Calculations with MACE-MPA-0 in MACE are used to search 10 crystals of space group Pmm2 that contain carbon for one with a density of 5.811 g/cm³, within 0.400 g/cm³. Only one candidate is calculated at a time. The mean atomic mass of each candidate is already known and is listed below.

| candidate | mean atomic mass (u) |
|---|---|
| NbCrSiC | 46.25 |
| Nb4CN3 | 53.21 |
| TaWC2 | 97.20 |
| TaMoCN | 75.73 |
| GeSnPb3C3 | 106.12 |
| SiGeSnPb2C3 | 83.73 |
| TaWCN | 97.70 |
| BeSiCO | 16.28 |
| ZrWC2 | 74.77 |
| Ta2WMoC4 | 86.22 |

Earlier results for crystals of space group Pmm2 that contain carbon show a tendency for a higher mean atomic mass to go with a higher density, and this tendency guides the search. The search is begun with BeSiCO, for which 2.914 g/cm³ is obtained. A value below the target calls for a crystal with a higher mean atomic mass. The choice falls on Nb4CN3 (53.21 u), which yields 7.972 g/cm³. A straight line through the last two results puts the target at a mean atomic mass of about 37.43 u. Of the remaining candidates, NbCrSiC comes nearest (46.25 u), and it gives 6.302 g/cm³. On the basis of the results obtained and the rule used to guide the search, the required crystal is expected to have a mean atomic mass between 16.28 u and 46.25 u. None of the candidates not yet calculated falls within this interval. The closest value found is that of NbCrSiC, 6.302 g/cm³, and the search is therefore ended after three runs.